## Which of the films with (001) faces that contain oxygen has the electron affinity we need

Here is how I searched 13 films with (001) faces that contain oxygen for an electron affinity of 1.9 eV, to within 0.2 eV. Each candidate was calculated separately with revTPSS in VASP. All structures had been relaxed with PBEsol first, and I used them as they were. For each candidate, the band gap is known from calculations done before:

| candidate | crystal structure | film | band gap (eV) |
|---|---|---|---|
| Ta3In3Te4O8(001) | – | 8 Å, Te at the surface | 0.2 |
| GeO2(001) | rutile | 7.2 Å | 0.8 |
| MgO(001) | – | 8 Å, Mg at the surface | 3.8 |
| Ta3In3Se4O8(001) | – | 8 Å, Se at the surface | 0.5 |
| HfO2(001) | rutile | 8.0 Å | 3.4 |
| TiO2(001) | P4_2/mnm | 7.4 Å | 1.7 |
| Ba2ZnO3(001) | C2/c | 6.2 Å | 2.4 |
| SnSO(001) | P2_13 | 11.5 Å | 1.2 |
| ZrHfO4(001) | – | 7 Å, O at the surface | 3.8 |
| MgZnO2(001) | – | 8 Å, Zn at the surface | 1.5 |
| LiAlO2(001) | P4_12_12 | 7.8 Å | 4.0 |
| ZnSn2O5(001) | Cmcm | 5.1 Å | 0.3 |
| SnO2(001) | rutile | 4.8 Å | 0.7 |

I chose with one rule in mind: for films with (001) faces that contain oxygen, earlier results show the band gap and the electron affinity mostly move in opposite directions, so a larger band gap points to a smaller electron affinity.

The first crystal I calculated was TiO2(001), which gave 3.9 eV.

The result exceeded the target, and a candidate with a larger band gap was chosen, MgO(001) at 3.8 eV. This gave 1.4 eV.

From a linear estimate based on the last two results, the target should be near a band gap of 3.4 eV. The closest remaining candidate is HfO2(001), at 3.4 eV, which gave 1.7 eV.

That makes this the crystal I was after, matching 1.9 eV closely enough.